The question addressed here is what pressure gives Li4GeCO6 (C2) a band gap of 6.802 eV, to within 0.006 eV. Each step is a calculation with mBJ, carried out in VASP. The crystal structures had been relaxed beforehand with r2SCAN, not with the method used for these calculations. The available settings are limited to 0, 4, 8, 12 and 16 GPa.

Run 1 is at 0 GPa and gives 6.713 eV. An undershoot at the very first run, which used the outermost setting, leaves a single direction open. Moving one step in that direction, to 8 GPa, gives 6.785 eV. The last step went in the right direction but not far enough, so the next run is at 12 GPa, further on. It gives 6.814 eV. The search closes with no setting found. 12 GPa gives the closest result, 6.814 eV, and is one of the two neighbouring settings 8 GPa and 12 GPa whose results bracket 6.802 eV. Joining those results with a straight line gives about 10.3 GPa for the target.